## Finding the biaxial strain in the (0001) plane that gives GeSiC2 (R3m) the right minimum direct gap

The question is which biaxial strain in the (0001) plane gives GeSiC2 (R3m) a minimum direct gap of 1.63 eV, within a tolerance of 0.03 eV. Each step is a calculation with optB88-vdW, carried out in VASP. Runs are available at 0, +1, +2 and +3 % and at no other settings.

At 0 %, the opening run comes out at 2.14 eV.
The search began at the edge of the range, where the result turned out too high. That narrowed the options to settings on one side only, and the following run, with +1 %, gives 2.05 eV.
Since the last step was on course but too small, the next run is placed further along, at +3 %, and yields 1.63 eV.
That falls inside the tolerance, which brings the search to a close.